Screening crystals that contain manganese by density of states near the Fermi level

The task is to find which of 11 crystals that contain manganese comes to a density of states near the Fermi level of 0.57 states/eV per atom, allowing 0.03 states/eV per atom. The candidates are calculated with revTPSS in VASP 6.6.1, one at a time.

The volume per atom of each candidate is already known from earlier calculations and is listed in the table below.

```
candidate     structure  volume per atom (Å³)
MnCdTeSe           P3m1                23.670
Mn2FeSnC         P4/mmm                11.331
MnAu3        Cu3Au type                16.605
MnCoTe     half-Heusler                16.048
MnPd          CsCl type                14.614
MnBi          NiAs type                22.182
MnAl          CsCl type                12.422
MnFe          CsCl type                10.715
MnZnTeSe           P3m1                20.963
MnAg3        Cu3Au type                16.441
MnCoS      half-Heusler                12.953
```

Among crystals that contain manganese, the density of states near the Fermi level has mostly been found to decrease as the volume per atom becomes larger in earlier results, so this helped decide which candidate to try next.

1. MnPd is calculated first, with a result of 0.51 states/eV per atom.
2. The result lies below the target, so MnAl is tried next, as its volume per atom is smaller (12.422 Å³). It gives 0.93 states/eV per atom.
3. The last two results give a straight line. The target lies at a volume per atom of about 14.301 Å³. Of the candidates left, MnCoS is closest (12.953 Å³). It gives 0.65 states/eV per atom.

At this point the search has to end. The results so far, read together with the rule we followed, point to a volume per atom somewhere between 12.953 Å³ and 14.614 Å³, but there is no candidate left to try in that interval. Of the three runs, the one for MnPd came nearest, giving 0.51 states/eV per atom.